Calculations with r2SCAN in the unnamed code are used to find the pressure at which the lattice parameter b of Ta2Nb3As5 (C2/m) matches 3.379 Å, with a tolerance of 0.002 Å. Runs were possible at 0, 3, 6 and 9 GPa only, and the discussion below is confined to these settings.

A first run is made at 0 GPa, yielding 3.428 Å. At 6 GPa, the calculation gives 3.393 Å. This setting was selected because the preceding value was too high and because pressure usually shortens the lattice parameters. Linear estimation from the two latest runs suggests a setting of about 8.4 GPa. The nearest available choice, 9 GPa, is calculated next and yields 3.378 Å. The deviation from the target is within the tolerance. The search is accordingly complete after three runs.